Target: a volume per atom of 22.08 Å³ ± 0.50 Å³. Candidates: 14 crystals of two elements. Method: PBEsol+D4, VASP 6.6.1, one candidate per run. Known mean atomic mass of the candidates:

```
candidate   structure  mean atomic mass (u)
PdBi2            C2/m                174.79
InAs        rock salt                 94.87
NbAs           I4_1md                 83.91
PbSe        CsCl type                143.09
MnSb        NiAs type                 88.35
NaI         rock salt                 74.95
ZrC         rock salt                 51.62
MoS2         P6_3/mmc                 53.36
ScAl3      Cu3Au type                 31.48
AlFe        CsCl type                 41.41
SnO2             Pa-3                 50.24
GaN         rock salt                 41.87
NaCl        CsCl type                 29.22
AlRu        CsCl type                 64.03
```

Earlier work on crystals of two elements shows that a higher mean atomic mass is mostly found together with a larger volume per atom, and this is used to direct the search. First to be calculated is AlFe, with 11.34 Å³. Below target. Next: InAs, higher mean atomic mass (94.87 u). Result: 22.13 Å³. The crystal sought has thus been found, and the search is complete.